Task: find which of 14 crystals of two elements had a transverse speed of sound of 2.950 km/s, within 0.100 km/s. The transverse speed of sound was calculated with rev-vdW-DF2 in CP2K, one candidate at a time.

For each candidate the volume per atom had been calculated before. The table gives these values.

| candidate | structure | volume per atom (Å³) |
|---|---|---|
| RbF | rock salt | 22.764 |
| GeSn | zinc blende | 30.330 |
| Ag3Au | P4/mmm | 17.458 |
| LaPd3 | Cu3Au type | 18.855 |
| YZn | CsCl type | 22.544 |
| LuH2 | fluorite | 10.261 |
| YAl2 | cubic Laves | 20.262 |
| LiCl | zinc blende | 20.590 |
| PtSi2 | Pnnm | 16.244 |
| WO3 | P4/nmm | 13.911 |
| ZrN | rock salt | 12.138 |
| HfOs | CsCl type | 16.893 |
| GeC3 | P-4m2 | 8.749 |
| BaSe3 | P4/mbm | 27.781 |

For crystals of two elements, earlier results showed volume per atom and transverse speed of sound moving in opposite directions: where the volume per atom was larger, the transverse speed of sound was mostly lower. The candidates were chosen accordingly.

The first crystal calculated was LiCl, with a result of 2.195 km/s.

To bring the value up toward the target, a smaller volume per atom was tried: HfOs, at 16.893 Å³, which gave 2.635 km/s.

A straight line through the last two results put the target at a volume per atom of about 14.246 Å³. Of those left, WO3 came nearest (13.911 Å³) and gave 3.763 km/s.

The last two results, joined by a straight line, placed the target near a volume per atom of 16.060 Å³. The nearest candidate left, PtSi2 at 16.244 Å³, was run next and gave 2.923 km/s.

The value fell within the tolerance, so the search ended with this crystal.